Sought: the biaxial strain in the (0001) plane at which Al3GaAs3P (R3m) has an in-plane stress of -1.5 GPa, within 0.3 GPa. Calculations with PET-MAD-S 1.6 in UPET. The available settings are limited to -2, -1, +1 and +2 %.

At +2 % the value is 3.0 GPa. The value so far is too high. Since more stretching needs more tensile stress, the next setting is +1 %, which gives 1.6 GPa.

By a straight line through the last two runs, the target lies at about -1.2 %. Run at -1 %, the nearest available: -1.6 GPa. The search is complete after three runs, as this result lies within tolerance.